For SiSn (wurtzite), where does the density hit 4.53 g/cm³, to within 0.01 g/cm³, as we vary the biaxial strain in the (0001) plane? We find out with PET-OMAD-S in UPET 0.3.1. Now, runs can be done at 0, +0.75, +1.5 and +2.25 %, but not at any other setting.

The first run is at +2.25 %, and it comes out at 4.39 g/cm³.

The value so far is too low, and since stretching a crystal usually lowers its density, the next setting to try is +1.5 %, which gives 4.44 g/cm³.

The linear estimate from the last two runs is about +0.15 %. We take 0 %, as close as we can get, which gives 4.53 g/cm³.

That is close enough, and with three runs made the search is finished.

If you want the whole sequence at a glance, every run so far is in the table below, in the order it was made.

```
strain (%),density (g/cm³)
2.25,4.39
1.5,4.44
0,4.53
```